We determine the share of Li replaced by Ca at which LiAg (CsCl type) has a density of 5.188 g/cm³. The tolerance is 0.060 g/cm³. Calculations use PET-OMat-S as implemented in UPET. Calculations are available only at 0, 33.3, 66.7 and 100 %.

Our first run uses 100 % and returns 4.769 g/cm³.
A value that is too low results from the first, extreme setting. Only the settings on one side stay in play. 33.3 % follows and gives 5.182 g/cm³.
This is within the tolerance, so no further run is needed.